We want to find the thickness of a film with (11-20) faces at which AlBPN (P3m1) has an ionisation energy of 4.99 eV, give or take 0.02 eV. The runs use PBE in the unnamed plane-wave code. Keep in mind that calculations can be run only at 6.3, 7.9, 9.5 and 11.1 Å, so the answer has to be one of these settings.

Our starting point is 7.9 Å, which gives 5.21 eV.

The value is above the target. With only one point we cannot tell the direction, so we try 11.1 Å next and get 4.98 eV. With 4.98 eV at 11.1 Å, the target is met after two runs.